Choice of share of Ge replaced by Ga for a target mean nearest-neighbour distance of Ta3Ge (Pm-3n)

For Ta3Ge (Pm-3n), the share of Ge replaced by Ga giving a mean nearest-neighbour distance of 2.6701 Å (within 0.0004 Å) is determined by PBE calculations in VASP. Calculations are available only at 0, 25, 50, 75 and 100 %.

The run at 0 % comes first and gives 2.6650 Å. With the value of the first run too low at the extreme setting, the search can proceed in one direction only. It continues with 25 %, giving 2.6672 Å. A straight line through the last two runs reaches the target at about 58 %. The nearest available setting, 50 %, gives 2.6676 Å. The change went the right way but fell short, so the next run is at 75 %, giving 2.6701 Å. This is within tolerance of the target, 2.6701 Å, and the search ends after four runs.